## Search over biaxial strain in the (100) plane for a chosen strain normal to the plane of SnSe (Pnma)

The question for this entry: at which biaxial strain in the (100) plane does the strain normal to the plane of SnSe (Pnma) reach -0.65 %, within 0.10 %? We answer it with rev-vdW-DF2 calculations in VASP 6.6.1. Runs are possible only at -2.4, -1.2, +1.2 and +2.4 %.

At -2.4 % the result is 1.06 %.

Our last value was too high, and since a crystal that is stretched in a plane usually gets thinner across it, we know where to look next. The run at +1.2 % gives -0.61 %. This is close enough to the target of -0.65 %, and the search stops after two runs.